Using SevenNet with SevenNet-0, we search for the share of Al replaced by Ga at which the volume per atom of AlF3 (ReO3 type) equals 12.96 Å³, allowing 0.10 Å³. Runs can be performed at 0, 33.3, 66.7 and 100 %, but not at any intermediate setting.

A first run at 100 % gives 13.91 Å³. Starting from an extreme setting, the first result came out too high. This leaves the settings on one side only, and the next run, with 33.3 %, yields 12.67 Å³. We narrow the range between 33.3 % and 100 % with a run at 66.7 %, which gives 13.31 Å³. No available setting meets the tolerance. The neighbours 33.3 % and 66.7 % bracket the target of 12.96 Å³, and 33.3 % comes closest at 12.67 Å³. Linear interpolation puts the target near 48 %.